The question is which of 13 films that contain tantalum has a density of states near the Fermi level of 0.459 states/eV per atom, within 0.040 states/eV per atom. The density of states near the Fermi level is calculated with PBEsol in GPAW 26.7.0, one candidate at a time.

Previous calculations have already provided the mean nearest-neighbour distance of all candidates, as shown here:

```
candidate,crystal structure,film,mean nearest-neighbour distance (Å)
TaWC2(010),C2/m,4.7 Å,2.123
Ta3Cu(111),Cu3Au type,4.6 Å,2.721
TaNbSi4(0001),–,"9 Å, Nb at the surface",2.563
TaRu3(111),Cu3Au type,6.7 Å,2.652
HfTaC2(110),P4/mmm,6.8 Å,2.207
TaMo4(0001),–,"14 Å, Mo at the surface",2.621
TaMo(100),Cmmm,9.6 Å,2.672
TaNbC2(11-20),P-6m2,9.1 Å,2.152
Ta3Ga2(100),P4/mbm,10.3 Å,2.597
Ta2Au(110),–,"14 Å, Au at the surface",2.782
TaCo3(111),Cu3Au type,4.1 Å,2.430
HfTaSi2(11-20),R-3m,5.5 Å,2.516
TaNb2C3(010),Immm,6.7 Å,2.149
```

Looking at earlier results for films that contain tantalum, the ones with a larger mean nearest-neighbour distance mostly show a higher density of states near the Fermi level, so the mean nearest-neighbour distance serves as a guide in the choice.

For TaCo3(111), the first one tried, the density of states near the Fermi level is 1.910 states/eV per atom.

That is too high, so the next candidate should have a smaller mean nearest-neighbour distance: TaNb2C3(010), with 2.149 Å. It gives 0.408 states/eV per atom.

Drawing a straight line through the last two points, the target sits near a mean nearest-neighbour distance of 2.159 Å. The closest remaining crystal is TaNbC2(11-20), at 2.152 Å, which gives 0.570 states/eV per atom.

Result after three runs: no crystal found. What we computed and the rule behind the search both point to a mean nearest-neighbour distance between 2.149 Å and 2.152 Å for the crystal we are after. Every untried candidate falls outside that range. The closest was TaNb2C3(010), at 0.408 states/eV per atom.